This work finds, by PET-MAD-S 1.6 calculations with UPET 0.3.1, the strain along [001] under uniaxial stress for which the mean nearest-neighbour distance of Rb2AgPdF6 (I4/mmm) equals 2.259 Å to within 0.001 Å. We considered exclusively the values -3, -2, -1 and 0 %.

Initially, at 0 %, the value is 2.280 Å.
At this stage the result is too high. It is known that stretching a crystal usually moves its atoms apart. The search therefore moves to -1 %, which yields 2.273 Å.
From a straight line through the two latest results, the target lies near -3.0 %. We use -3 %, the closest setting, and obtain 2.258 Å.
This value is within the tolerance, and the search stops here after three runs.